Selection of a crystal with a chosen elastic constant C12 from crystals that contain bismuth

Candidates from a set of 12 crystals that contain bismuth are calculated in turn, with PET-OMat-S in UPET, until one has an elastic constant C12 within 3 GPa of 14 GPa. Earlier calculations provide the following mean nearest-neighbour distance for the candidates.

| candidate | structure | mean nearest-neighbour distance (Å) |
|---|---|---|
| Na5Sr2Bi3 | I4/mmm | 3.40 |
| Au2Bi | cubic Laves | 3.02 |
| InBi | P4/nmm | 3.17 |
| MgCuBi | P4/nmm | 2.81 |
| Ca4Bi2O | I4/mmm | 2.73 |
| PbBi | rock salt | 3.26 |
| PtBi4 | P4/nbm | 2.97 |
| NiAuSnBi | P3m1 | 2.68 |
| ScFeBi2O6 | R3 | 2.09 |
| Ru4BiP | P4mm | 2.39 |
| CuBiTe2 | P3m1 | 2.73 |
| Ga2InBi2P | I-4m2 | 2.66 |

Earlier results for crystals that contain bismuth show that those with a larger mean nearest-neighbour distance mostly have a lower elastic constant C12. This guides the choice. The search starts with ScFeBi2O6, which gives 105 GPa. A value above the target calls for a larger mean nearest-neighbour distance. The choice is PtBi4, whose mean nearest-neighbour distance is 2.97 Å, and its result is 59 GPa. This is too high, so a crystal with a larger mean nearest-neighbour distance is next: Na5Sr2Bi3, with 3.40 Å. It gives 13 GPa. This crystal fulfils the condition. The search ends after three runs.